# Picking one of the crystals that contain aluminium by its formation energy

Task: among 8 crystals that contain aluminium, locate one whose formation energy lies within 0.070 eV/atom of -1.537 eV/atom. Each candidate gets its own r2SCAN+D3(BJ) calculation in the unnamed plane-wave code.

Earlier calculations give the volume per atom for each candidate, listed in the table below.

```
candidate           volume per atom (Å³)
Al2PN (Amm2)                      16.619
Ti2AlO5 (Cmcm)                    10.682
AlSbO3 (R3m)                      11.245
AlGa2P3 (P3m1)                    20.091
Zn3AlInO6 (R3m)                   11.334
YScAlN3 (P3m1)                    11.271
Zn2AlAgSe4 (I-42m)                23.272
AlAgO2 (P4/mmm)                   11.968
```

Among crystals that contain aluminium, a larger volume per atom mostly goes with a higher formation energy, according to earlier results. The search uses this to pick candidates.

First candidate: AlGa2P3. Its formation energy comes out at -0.591 eV/atom. That is too high, so we move to a crystal with a smaller volume per atom: Al2PN, at 16.619 Å³. It gives -0.418 eV/atom. Al2PN breaks the expected trend and moves the value away from the target. We note that the volume per atom is not everything and continue. Since the value is too high, we try AlSbO3, which has a smaller volume per atom (11.245 Å³). Result: -2.279 eV/atom. Linear estimate: a volume per atom of about 13.388 Å³. Nearest remaining candidate: AlAgO2 (11.968 Å³). Result: -1.542 eV/atom. That matches -1.537 eV/atom, and the search ends with this crystal after four runs.